The task is to find the biaxial strain in the (111) plane at which TaC (rock salt) has a mean nearest-neighbour distance of 2.2009 Å, to within 0.0020 Å. Calculations with HSE12, performed in the unnamed plane-wave code, provide the answer. Runs are available at -3.6, -2.4, -1.2 and 0 % and at no other settings.

Starting at 0 %, the value comes out as 2.2223 Å. The value obtained so far is too high. Since stretching a crystal usually moves its atoms apart, the next run uses -1.2 %, which gives 2.2108 Å. According to a straight line through the last two points, the target lies at roughly -2.2 %. At -2.4 %, the nearest available setting, the value is 2.1997 Å. This result lies within the tolerance of the target, and the search ends here.